A target effective hole mass: choosing among crystals of four elements

We look for an effective hole mass of 1.865 mₑ, within 0.080 mₑ, among 12 crystals of four elements, calculating one candidate at a time with PBEsol in CP2K. The crystal structures were relaxed beforehand with another method, r2SCAN.

Here is the minimum direct gap of each candidate, as found in earlier calculations.

| candidate | structure | minimum direct gap (eV) |
|---|---|---|
| BaSn2PbO6 | Amm2 | 1.58 |
| ZrSiPb2O6 | Amm2 | 2.12 |
| ZrTiPb2O6 | Fm-3m | 2.33 |
| LaLuTa2O8 | P2 | 4.20 |
| LiWSbO6 | Imma | 3.07 |
| BaTi2SnO7 | Imma | 1.13 |
| ZrHfGe2O8 | Pm | 3.95 |
| Ca3HfTiO7 | I4mm | 2.12 |
| SrCaPt2O6 | P-6m2 | 1.84 |
| LaTiNO2 | Pmma | 0.70 |
| LaGa2BiO6 | I-42m | 2.44 |
| LaYTa2O8 | C2 | 4.14 |

Among crystals of four elements, a larger minimum direct gap mostly goes with a larger effective hole mass, according to earlier results. This helps us choose.

1. The calculation for LaTiNO2, the first candidate, gives 0.397 mₑ.
2. That is too low, so the next crystal should have a larger minimum direct gap: LiWSbO6, with 3.07 eV. It gives 2.616 mₑ.
3. The last two results give a linear estimate of about 2.27 eV for the minimum direct gap. Of the remaining crystals, ZrTiPb2O6, at 2.33 eV, is nearest, and it gives 0.421 mₑ.
4. Fitting a straight line to the last two points suggests a minimum direct gap of about 2.82 eV. The candidate closest to that is LaGa2BiO6 (2.44 eV): 1.522 mₑ.

Here the search finds nothing. Going by the results and by the rule that guided the search, the minimum direct gap of the wanted crystal should lie between 2.44 eV and 3.07 eV. No untried candidate has a minimum direct gap in that range. Of all results, the one for LaGa2BiO6 came closest, at 1.522 mₑ.